Which thickness of a film with (10-10) faces yields a surface energy of 0.006 J/m² (within 0.002 J/m²) for AgCl (wurtzite)? We answer with PBEsol calculations in VASP 6.6.1. Only 3.6, 7.3, 10.9 and 14.6 Å are available as settings for the runs.

A first run at 14.6 Å returns 0.001 J/m².

We start at the end of the available settings, and the value comes out too low. The remaining settings all lie on one side, so we take 10.9 Å next and find 0.007 J/m². That is close enough to the target 0.006 J/m², and the search ends. It takes two runs in total.